Finding the strain along [001] under uniaxial stress that gives MgZnO2 (Cm) the wanted volume per atom

Let's find, for MgZnO2 (Cm), the strain along [001] under uniaxial stress at which the volume per atom is 11.94 Å³, allowing 0.01 Å³ either way. The calculations are done with rigid-ion Morse in LAMMPS. Our options for the calculation are 0, +1.5, +3 and +4.5 %. Any answer has to be one of these.

Starting with +4.5 %, the result is 11.99 Å³. We are too high at this point. The physics helps here: stretching a crystal usually gives it more volume. So we move to +1.5 %, and that gives 11.89 Å³. If the change were linear, the target would be at about +3.0 %. Nearest to that is +3 %, and the run there gives 11.94 Å³. So we are within the tolerance of the target and can stop here.

Below is every run from the steps above, kept in the order they happened.

```
strain (%)  volume per atom (Å³)
4.5                        11.99
1.5                        11.89
3                          11.94
```